Biaxial strain in the (0001) plane needed for a given in-plane stress in SnSb2Te2Se2 (R-3m)

This entry records a search for the biaxial strain in the (0001) plane at which SnSb2Te2Se2 (R-3m) attains an in-plane stress of 0.488 GPa to within 0.080 GPa, using PBEsol in VASP 6.6.1. For this question the available runs cover -1.6, -0.8, +0.8 and +1.6 % only.

The search begins at -1.6 %, where the result is -0.752 GPa. So far the result is too low. It is known that more stretching needs more tensile stress, so +0.8 % is the natural next step, and it gives 0.473 GPa. At +0.8 % the calculation gives 0.473 GPa, which is close enough to 0.488 GPa. In all, two runs were needed.